The Young's modulus of Na2O (antifluorite) is to be brought to 90 GPa, within 1 GPa. The required pressure is found by runs with PET-OMAD-S, done in UPET. No settings other than 0, 2.5, 5 and 7.5 GPa can be used for the runs.

The search is started at 0 GPa. The result is 74 GPa. Too low a value was returned by the first run. That run had been made at an extreme setting. For this reason the remaining candidates all lie on one side, and 2.5 GPa is taken next. The result is 83 GPa. From a linear estimate, the target is expected near 4.4 GPa. So 5 GPa is used, as the closest setting. The result is 90 GPa. The tolerance is met, so no further runs are needed.